Which of 15 crystals of space group P-43m that contain arsenic has a Debye temperature of 252.1 K, within 20.0 K? We calculated the Debye temperature one candidate at a time with LDA in CP2K 2026.2. The candidates and their known mean atomic mass are as follows.

```json
[
  {"candidate": "B4SbAs3", "mean atomic mass (u)": 49},
  {"candidate": "In4As3P", "mean atomic mass (u)": 89},
  {"candidate": "Ga4As3P", "mean atomic mass (u)": 67},
  {"candidate": "Al4Sb3As", "mean atomic mass (u)": 69},
  {"candidate": "Al4AsP3", "mean atomic mass (u)": 34},
  {"candidate": "Al4SbAs3", "mean atomic mass (u)": 57},
  {"candidate": "GaAl3As4", "mean atomic mass (u)": 56},
  {"candidate": "B4As3N", "mean atomic mass (u)": 35},
  {"candidate": "In4SbAs3", "mean atomic mass (u)": 101},
  {"candidate": "Ga4SbAs3", "mean atomic mass (u)": 78},
  {"candidate": "B4Sb3As", "mean atomic mass (u)": 60},
  {"candidate": "B4AsN3", "mean atomic mass (u)": 20},
  {"candidate": "GaIn3As4", "mean atomic mass (u)": 89},
  {"candidate": "Al4As3P", "mean atomic mass (u)": 45},
  {"candidate": "Ga4AsP3", "mean atomic mass (u)": 56}
]
```

For crystals of space group P-43m that contain arsenic, earlier results show a lower Debye temperature mostly where the mean atomic mass is higher, so this trend guides the search.

The search began with In4SbAs3, with a result of 229.3 K. As this falls short of the target, we moved to In4As3P, a crystal with a lower mean atomic mass (89 u), which gives 253.8 K. With this the target of 252.1 K is met within the tolerance, and this crystal is the answer.